## Searching crystals that contain lanthanum for a target minimum direct gap

Among 12 crystals that contain lanthanum, we looked for a minimum direct gap of 2.108 eV, within 0.200 eV. The minimum direct gap was computed with HSE06@PBE in GPAW for one candidate at a time. Structural relaxation had been done with PBEsol before these calculations.

The table lists the mean atomic mass of each candidate, which was already known.

\begin{tabular}{lrr}
\hline
candidate & structure & mean atomic mass (u) \\
\hline
NaLaCd4P4 & P2/m & 73.5 \\
La2MgS4 & spinel & 61.5 \\
La2LuYO6 & P3m1 & 63.8 \\
LaNbPb2O6 & Amm2 & 74.2 \\
LaMg2TaO6 & R-3 & 46.4 \\
LiLaW2Se8 & I-4 & 95.4 \\
Cs2LaAgCl6 & Fm-3m & 72.5 \\
La3YAl4O12 & Im-3m & 40.3 \\
LaSBr & P4/nmm & 83.6 \\
LaInTeS & R3m & 103.3 \\
La5AlO9 & P3m1 & 57.7 \\
LaNbO4 & Cmmm & 49.3 \\
\hline
\end{tabular}

We guided the choice by a trend seen in earlier results for crystals that contain lanthanum. Those with a higher mean atomic mass mostly show a smaller minimum direct gap.

The first calculation, for La3YAl4O12, gives 5.168 eV. The result exceeds the target. Cs2LaAgCl6, with its higher mean atomic mass of 72.5 u, gives 5.747 eV. With Cs2LaAgCl6, the value moved away from the target. The mean atomic mass is therefore not all that matters, and we continued the search. To lower the result, we chose LaInTeS, whose mean atomic mass is higher (103.3 u). This gives 2.127 eV. The result lies within the tolerance. This crystal is the one sought for a target of 2.108 eV, found after three runs.